## Which biaxial strain in the (0001) plane brings the strain normal to the plane of SiC2 (P-3m1) to a set value?

The task is to find the biaxial strain in the (0001) plane at which SiC2 (P-3m1) has a strain normal to the plane of 0.14 %, within 0.03 %. Calculations with non-SCC DFTB in DFTB+ provide the answer. For this task, you pick your runs from -1, -0.5, +0.5 and +1 % and from nothing else.

The search begins at +1 %, which gives −0.27 %.

The current value is too low. From physics we know that a crystal that is stretched in a plane usually gets thinner across it, so +0.5 % is the sensible next choice. It yields −0.14 %.

Drawing a straight line through the last two results puts the target near −0.58 %. The run at −0.5 %, the nearest setting, gives 0.15 %.

This lies within the tolerance, so the search stops.